Searching films with (100) faces that contain arsenic for a wanted work function

Problem: which of 9 films with (100) faces that contain arsenic has a work function of 4.3 eV, to within 0.1 eV? We calculate the work function with PBE in GPAW, one candidate at a time. Before starting, it helps to collect what earlier calculations tell us about the mean nearest-neighbour distance of each candidate:

| candidate | crystal structure | film | mean nearest-neighbour distance (Å) |
|---|---|---|---|
| Zr9Si4As2(100) | – | 11 Å, As at the surface | 2.68 |
| CeAsS(100) | P4/nmm | 5.9 Å | 2.75 |
| SrCoAgAs2(100) | P4/nmm | 8.7 Å | 2.59 |
| BaCoCuAs2(100) | I-4m2 | 4.1 Å | 2.48 |
| TaAs(100) | I4_1md | 6.9 Å | 2.58 |
| NbAsP(100) | C2/m | 16.1 Å | 2.57 |
| RuAs2(100) | Pnnm | 5.5 Å | 2.38 |
| MoAs(100) | Pnma | 6.1 Å | 2.55 |
| NbSiAs(100) | P4/nmm | 5.3 Å | 2.59 |

In earlier work on films with (100) faces that contain arsenic, crystals with a larger mean nearest-neighbour distance mostly had a smaller work function. We rely on this trend, within films with (100) faces that contain arsenic, to pick the next candidate. Starting with RuAs2(100), we find a work function of 4.7 eV. That is too high, so the next candidate has a larger mean nearest-neighbour distance: BaCoCuAs2(100), with 2.48 Å. It gives 4.3 eV. So this is the crystal we were looking for.